# Exercise: the biaxial strain in the (001) plane that gives ZrO2 (P4_2/nmc) a chosen volume per atom

Find the biaxial strain in the (001) plane at which ZrO2 (P4_2/nmc) has a volume per atom of 12.19 Å³, within 0.04 Å³. The runs use SevenNet-l3i5 in SevenNet. Only the settings 0, +1.2, +2.4 and +3.6 % can be used for runs.

Run 1, at +1.2 %, gives 11.97 Å³.

Because stretching a crystal usually gives it more volume, a result that is too low calls for +2.4 % next. It gives 12.22 Å³.

Answer: +2.4 %, which gives 12.22 Å³. Two runs were needed in all.

To hit 12.19 Å³ exactly, interpolation between the runs suggests about +2.26 %.